We ask what share of N replaced by C brings the mean nearest-neighbour distance of ScN (rock salt) to 2.2721 Å, allowing a deviation of 0.0040 Å. The answer is sought through calculations with PBEsol in Quantum ESPRESSO 7.5. The calculations, however, can be carried out only at the settings 0, 25, 50, 75 and 100 %, and the answer must therefore be sought among these values.

Starting at 0 %, one obtains 2.2323 Å. The search began at an end of the available settings, where the result proved too low. With every remaining option on the opposite side, the natural next step was 50 %, and it produced 2.2717 Å. That is close enough to 2.2721 Å, so no further run is needed.